The goal is an elastic constant C44 of 6 GPa, to within 1 GPa, among 9 crystals that contain tin. Candidates are calculated one after another with PET-OMat-S+D3(BJ) in UPET.

For every candidate, the formation energy is already available from previous calculations and is listed below.

| candidate | formation energy (eV/atom) |
|---|---|
| Cs2SnPbCl6 (P4/m) | -1.7665 |
| ZrSn2Se2S4 (P3m1) | -0.8325 |
| Sr2CaGa3Sn3H3 (R3) | -0.4871 |
| HfSnS4 (P3m1) | -1.1243 |
| Zr2Sn3Se5S5 (P3m1) | -0.8839 |
| Ge5SnN8 (R-3m) | -0.0718 |
| ZnSnSe2 (R3m) | -0.3994 |
| ZrSnSe2S2 (P-3m1) | -0.9427 |
| Pt3SnS8 (P-3m1) | -0.5039 |

In earlier results for crystals that contain tin, formation energies and elastic constants C44 mostly rise together: a higher formation energy, a higher elastic constant C44. The selection follows this trend.

1. The first candidate is Sr2CaGa3Sn3H3, with an elastic constant C44 of 33 GPa.
2. Above the target. Next is ZrSn2Se2S4, whose formation energy is lower at -0.8325 eV/atom, with a result of 11 GPa.
3. From the last two results, a linear estimate puts the target near a formation energy of -0.9110 eV/atom. The next candidate is therefore Zr2Sn3Se5S5, with -0.8839 eV/atom. It gives 9 GPa.
4. The result is above the target. We move to a lower formation energy and take HfSnS4 (-1.1243 eV/atom), which gives 6 GPa.

The crystal fits the target 6 GPa. The search is finished.